Our goal is a crystal with a minimum direct gap of 0.78 eV, within 0.05 eV, among 11 films that contain tellurium. With PBEsol in VASP, we calculate one candidate at a time until we find one. The table below lists the mean nearest-neighbour distance of every candidate, taken from earlier calculations.

| candidate | crystal structure | film | mean nearest-neighbour distance (Å) |
|---|---|---|---|
| GeSnTeSe(11-20) | R3m | 4.2 Å | 2.660 |
| Ge4SnTe4Se(11-20) | R3m | 8.4 Å | 2.741 |
| Sc2Sb2Te5Se(010) | Cm | 6.0 Å | 2.777 |
| BaTeO3(001) | P2_1/m | 13.5 Å | 2.054 |
| MgCd3Te2S2(11-20) | R3m | 10.8 Å | 2.574 |
| Zn5TeSe2S2(100) | Imm2 | 8.0 Å | 2.351 |
| PbTe(001) | rock salt | 9.7 Å | 3.131 |
| CdHgTeS(11-20) | R3m | 8.7 Å | 2.557 |
| TeO2(001) | P4_12_12 | 5.6 Å | 1.907 |
| MgTe(10-10) | P6_3mc | 11.8 Å | 2.727 |
| MgCdHgTe3(010) | Imm2 | 4.6 Å | 2.740 |

Earlier results for films that contain tellurium show that those with a larger mean nearest-neighbour distance mostly have a smaller minimum direct gap, and we use this to guide the choice of candidates.

Our first choice is MgTe(10-10). Its minimum direct gap is 1.92 eV. Since we are above the target, the next candidate should have a larger mean nearest-neighbour distance. We choose PbTe(001), whose mean nearest-neighbour distance is 3.131 Å, and get 0.78 eV. This matches the target of 0.78 eV, so the search stops after two runs.